**Screening crystals that contain aluminium by maximum zone-centre phonon frequency without LO shift**

The task is to find, among 12 crystals that contain aluminium, one with a maximum zone-centre phonon frequency without LO shift of 323 cm⁻¹ within 10 cm⁻¹. Each candidate is calculated in turn with optB88-vdW in VASP.

Known in advance is the mean atomic mass of every candidate:

```
candidate     structure  mean atomic mass (u)
Al2CoNi         Heusler                 42.90
Al4PN3            P-43m                 22.62
Al2SbAs            P3m1                 62.66
HfAlCu     half-Heusler                 89.67
AlN               P-6m2                 20.49
TiAl3              Cmmm                 32.20
AlRu2Mo         Heusler                 81.27
TiNbAl2         Heusler                 48.68
Al2Co      antifluorite                 37.63
Al3NiAg2         P4/mmm                 59.23
HfAlAu     half-Heusler                134.15
MnAlCoSi          F-43m                 42.23
```

Earlier results for crystals that contain aluminium show that those with a higher mean atomic mass mostly have a lower maximum zone-centre phonon frequency without LO shift. This guides the choice of the next candidate.

The first candidate is TiAl3, with a maximum zone-centre phonon frequency without LO shift of 350 cm⁻¹.

To bring the value down, Al2Co is taken next, since its mean atomic mass is higher (37.63 u). The result is 317 cm⁻¹.

Match found. The search is complete after two runs.